**Matching a target transverse speed of sound within crystals of two elements**

Among 14 crystals of two elements, one with a transverse speed of sound of 1.019 km/s is sought. The tolerance is 0.200 km/s. Calculations use CHGNet 0.3.0 in the chgnet package and cover one candidate per run.

For each candidate, the mean nearest-neighbour distance was calculated earlier. The table below collects these values.

| candidate | structure | mean nearest-neighbour distance (Å) |
|---|---|---|
| WC | WC type | 2.2144 |
| AlN | rock salt | 2.0325 |
| CdPd | WC type | 2.8297 |
| CO2 | P4_12_12 | 1.3768 |
| LaZn | CsCl type | 3.2538 |
| MgF2 | Pbcn | 1.9950 |
| CaPd5 | P6/mmm | 2.7668 |
| NiF2 | rutile | 2.0161 |
| ZnS | rock salt | 2.5573 |
| LaAs | rock salt | 3.0707 |
| HgS | rock salt | 2.7911 |
| Si3N4 | I-43d | 1.7565 |
| GaP | wurtzite | 2.3807 |
| Cu3Pd | Cu3Au type | 2.6254 |

The choice of candidates relies on earlier results for crystals of two elements. There, the transverse speed of sound mostly falls as the mean nearest-neighbour distance rises. Those with a larger mean nearest-neighbour distance mostly have a lower transverse speed of sound. Run 1: WC. Result: 2.033 km/s. Since the value is too high, Cu3Pd follows. Its mean nearest-neighbour distance of 2.6254 Å is larger. The calculation gives 1.767 km/s. The value lies above the target. So the next candidate should have a larger mean nearest-neighbour distance. CdPd is chosen, at 2.8297 Å. Its result is 1.225 km/s. Too high. The next pick is LaAs, whose mean nearest-neighbour distance is larger, at 3.0707 Å. It gives 1.361 km/s. With LaAs, the value moved the wrong way. So the mean nearest-neighbour distance alone does not decide the outcome. Since the value is too high, LaZn follows. Its mean nearest-neighbour distance of 3.2538 Å is larger. The calculation gives 1.102 km/s. This is the crystal looked for. The search concludes.